**Finding the biaxial strain in the (0001) plane that gives Ga3InO6 (R3) a chosen band gap**

Our target is a band gap of 2.31 eV for Ga3InO6 (R3), within 0.03 eV. We vary the biaxial strain in the (0001) plane and calculate each setting with PBEsol in VASP. We restrict the search to -2, -1, 0, +1 and +2 %, since these are the only settings at which a run is possible.

We begin at 0 %, which gives 2.10 eV. That is too low, and one run does not show which way to go, so we try +1 %. It gives 1.96 eV. This step takes us further from the target, so we try -1 % on the opposite side. It gives 2.22 eV. The last two runs, joined by a straight line, put the target at about -1.7 %. We take -2 % as the nearest setting and find 2.31 eV. We are now within the tolerance, so no further run is needed. The search takes four runs in total.

For reference, the table sets out all the runs so far, from first to last.

```
strain (%)  band gap (eV)
0                    2.10
1                    1.96
-1                   2.22
-2                   2.31
```